AlAs (zinc blende): finding the right pressure for a target mean nearest-neighbour distance

Goal for AlAs (zinc blende): find the pressure at which its mean nearest-neighbour distance reaches 2.422 Å, within 0.003 Å. We calculate this with PBE in VASP. The available settings are limited to 0, 2, 4 and 6 GPa, and the answer must be sought among these.

At 0 GPa the first run comes out at 2.482 Å.

2 GPa is the next setting to try, since the current value is too high and pressure usually brings the atoms closer together. It comes out at 2.459 Å.

A straight line through the last two runs hits the target at about 5.2 GPa. The nearest available setting is 6 GPa, which gives 2.420 Å.

Close enough to 2.422 Å, so we're done.